Biaxial strain in the (10-10) plane as a control on the density of Mn3Ir (P6_3/mmc)

Using PBE in the unnamed plane-wave code, we searched for the biaxial strain in the (10-10) plane giving a density of 12.690 g/cm³ for Mn3Ir (P6_3/mmc), to within 0.020 g/cm³. Runs were possible only at 0, +0.8, +1.6 and +2.4 %.

The search began at +0.8 %, with a result of 12.565 g/cm³. 0 % came next and gave 12.693 g/cm³. It was chosen because the value had been too low and stretching a crystal usually lowers its density. That result lay close enough to the target of 12.690 g/cm³, so no further runs were made.